Finding the biaxial strain in the (001) plane that gives AlGa2N3 (Cmc2_1) a chosen band gap

For AlGa2N3 (Cmc2_1), the question is at which biaxial strain in the (001) plane the band gap reaches 4.07 eV, within 0.01 eV. Calculations with HSE06@PBE in GPAW 26.7.0 answer it one run at a time. Before these calculations, each structure was relaxed with another method, PBEsol. It helps to keep in mind that the calculations cover just -2.4, -1.6, -0.8 and 0 %, and nothing beyond these settings.

At -0.8 %, the starting point, the result is 4.03 eV.

The value is below the target, but from one run we cannot yet tell which way the setting should change. A second run at -2.4 % gives 4.10 eV.

Following a straight line through the latest two runs leads to roughly -1.71 %. At -1.6 %, the closest setting, the value is 4.07 eV.

This is close enough to the target of 4.07 eV, so the search stops after three runs.